On the strain along [110] under uniaxial stress required for a prescribed density of NaLaTi2O6 (P4/mmm)

At which strain along [110] under uniaxial stress does the density of NaLaTi2O6 (P4/mmm) attain 5.189 g/cm³, within a tolerance of 0.004 g/cm³? This question is addressed by PET-OMAD-S+D3(BJ) calculations in UPET. Runs could be performed exclusively at -1.6, -0.8, 0, +0.8 and +1.6 %, and no intermediate settings were considered.

We begin at 0 %, which gives 5.157 g/cm³.

The current value is too low. As stretching a crystal usually lowers its density, the appropriate next setting is -1.6 %, for which the calculation returned 5.196 g/cm³.

The results at -1.6 % and 0 % bracket the target. A run at the intermediate setting -0.8 % gives 5.177 g/cm³.

With the target of 5.189 g/cm³ falling between the results for -1.6 % and -0.8 %, and no further setting available between them, the search ends without a result inside the tolerance. The nearest value, 5.196 g/cm³, is obtained for -1.6 %. By linear interpolation, the target would correspond to approximately -1.31 %.

A summary of all runs, arranged in the order in which they were made, is provided below.

\begin{tabular}{lr}
\hline
strain (\%) & density (g/cm³) \\
\hline
0 & 5.157 \\
-1.6 & 5.196 \\
-0.8 & 5.177 \\
\hline
\end{tabular}